We have 12 crystals of two elements. We want one whose Fermi velocity is 2.9 ×10⁵ m/s, give or take 0.3 ×10⁵ m/s. Candidates are calculated one by one with PBE+D3(BJ) in GPAW. We start from known values. Earlier calculations give the mean nearest-neighbour distance listed here for each candidate.

```
candidate     structure  mean nearest-neighbour distance (Å)
AgF2           fluorite                                 2.34
SnP           rock salt                                 2.76
Al2Cu      antifluorite                                 2.48
Al2Pb            I4/mmm                                 2.93
ZnSe          rock salt                                 2.64
WGe2             I4/mmm                                 2.68
TaS2                R3m                                 2.47
SrSi2            P6/mmm                                 2.67
MoN         zinc blende                                 2.00
InP           rock salt                                 2.73
Ba2N               R-3m                                 2.75
AlSn               C2/m                                 2.81
```

Earlier work on crystals of two elements helps here. In those crystals, the Fermi velocity mostly rises as the mean nearest-neighbour distance rises. So we pick candidates accordingly.

1. Our first choice is Al2Pb. The calculation gives 11.3 ×10⁵ m/s.
2. The result is above the target. We move to TaS2, with a smaller mean nearest-neighbour distance of 2.47 Å. Its result is 2.8 ×10⁵ m/s.

This crystal meets the target of 2.9 ×10⁵ m/s. The search is complete.